We want the share of Ba replaced by Sr at which BaO (NiAs type) has a lattice parameter a of 3.7479 Å, give or take 0.0100 Å. I used r2SCAN in the unnamed code to find it. At the moment the only settings I can compute are 0, 33.3, 66.7, 83.3 and 100 %.

I started at 33.3 %. That gives 3.7213 Å. That is too low. One run doesn't show which way to go, so I made a second one at 66.7 %. It gives 3.6392 Å. The result moved away from the target. The next run, at 0 % on the other side, gives 3.7868 Å. Between the neighbouring settings 0 % and 33.3 %, the result passes through 3.7479 Å. Neither of them lands within the tolerance, though. 33.3 % comes closest, with 3.7213 Å. If the result changed linearly between them, the target would sit at roughly 20 %.